### Picking out one of the crystals of three elements with a given maximum zone-centre phonon frequency without LO shift

Here there are 10 crystals of three elements, and the goal is the one whose maximum zone-centre phonon frequency without LO shift comes to 369.3 cm⁻¹, within 20.0 cm⁻¹. Each candidate is calculated separately with PBE+D3(BJ), using CP2K 2026.2. To guide the choice, this is the mean atomic mass of every candidate, already known:

| candidate | structure | mean atomic mass (u) |
|---|---|---|
| Hg6SeS5 | P-4m2 | 120 |
| In4SbP3 | P-43m | 84 |
| In2PN | Pmn2_1 | 69 |
| Ga2TeSe | P-3m1 | 87 |
| Cd2PCl | R3m | 73 |
| SnTeO4 | Cmmm | 52 |
| AlAsO4 | P3_221 | 28 |
| In3SbP2 | Imm2 | 88 |
| LiAlTe2 | R3m | 72 |
| GeSnO4 | I-4m2 | 43 |

For crystals of three elements, earlier results show that the mean atomic mass and the maximum zone-centre phonon frequency without LO shift mostly move in opposite directions, with a higher mean atomic mass going along with a lower maximum zone-centre phonon frequency without LO shift, and that guides the search.

We start with SnTeO4, and its maximum zone-centre phonon frequency without LO shift comes out as 643.1 cm⁻¹. The value lies above the target. A crystal with a higher mean atomic mass should help, so In4SbP3 (84 u) is next, giving 297.3 cm⁻¹. A straight line through the last two results puts the target at a mean atomic mass of about 77 u. Among the candidates left, Cd2PCl comes nearest with 73 u, and it gives 297.9 cm⁻¹. The value is too low. The next choice is therefore In2PN, which has a lower mean atomic mass of 69 u, and its result is 499.1 cm⁻¹. The result is too high, so a crystal with a higher mean atomic mass comes next: LiAlTe2, with a mean atomic mass of 72 u. It gives 437.7 cm⁻¹. We were aiming for 369.3 cm⁻¹, and combining everything computed so far with the rule we searched by, the wanted crystal should have a mean atomic mass between 72 u and 73 u. The trouble is that no untried candidate lies in that range. Across five runs, the closest value was 437.7 cm⁻¹, for LiAlTe2.